A screen of crystals with the wurtzite structure for a chosen longitudinal speed of sound

Among 9 crystals with the wurtzite structure, we searched for one with a longitudinal speed of sound of 2.763 km/s, within 0.100 km/s, calculating the longitudinal speed of sound with r2SCAN+rVV10 in VASP for one candidate at a time. Earlier calculations had provided the mean nearest-neighbour distance for every candidate, as summarised in the following table.

```
candidate  mean nearest-neighbour distance (Å)
HgTe                                      2.83
BP                                        1.95
InAs                                      2.63
CdTe                                      2.82
InP                                       2.55
InSb                                      2.82
CdSe                                      2.65
HgSe                                      2.67
InN                                       2.16
```

For crystals with the wurtzite structure, earlier results indicated that the longitudinal speed of sound was mostly lower when the mean nearest-neighbour distance was larger. The choice of candidates followed this trend.

For InN, calculated first, the longitudinal speed of sound came out as 5.605 km/s. To lower the result, we selected InP, whose mean nearest-neighbour distance of 2.55 Å was larger, and obtained 4.932 km/s. Since the value exceeded the target, the next candidate was chosen with a larger mean nearest-neighbour distance. The calculation for CdTe (2.82 Å) yielded 3.229 km/s. This result was too high, so a crystal with a larger mean nearest-neighbour distance was taken next: HgTe, with 2.83 Å, gave 2.756 km/s. The result met the target of 2.763 km/s within the tolerance, and this crystal was taken as the one sought.